## MnFe2Co8Ni (Cmm2): matching a target maximum atomic spin moment by adjusting the biaxial strain in the (001) plane

We want to find the biaxial strain in the (001) plane that brings the maximum atomic spin moment of MnFe2Co8Ni (Cmm2) to 2.514 μB, give or take 0.010 μB, using PBE in GPAW. Runs can be done at -3.6, -2.4, -1.2 and 0 %, but not at any setting in between or beyond.

The first run, at 0 %, gives 2.732 μB. The value from the first run, taken at one end of the settings, is too high. Settings on one side are all that is left to try. Next comes −2.4 %, giving 2.602 μB. From a straight line through the two latest results, the target should be reached at about −4.0 %. Running at −3.6 %, the nearest option, gives 2.520 μB. This lies within the tolerance, and we stop here after three runs.